Calculations with PBE+D3 in CP2K were used to find the strain along [11-20] under uniaxial stress at which the density of InSe (R3m) came to 5.308 g/cm³, to within 0.005 g/cm³. Runs were available for -2, 0, +1 and +2 %, and only for these.

The run at 0 % came first and yielded 5.331 g/cm³. It is known that stretching a crystal usually lowers its density. With the value too high, +2 % was chosen next and gave 5.289 g/cm³. From the last two runs, a linear estimate placed the target near +1.1 %. Since +1 % was the closest available setting, it was used, giving 5.309 g/cm³. This was within the tolerance, and the search ended after three runs.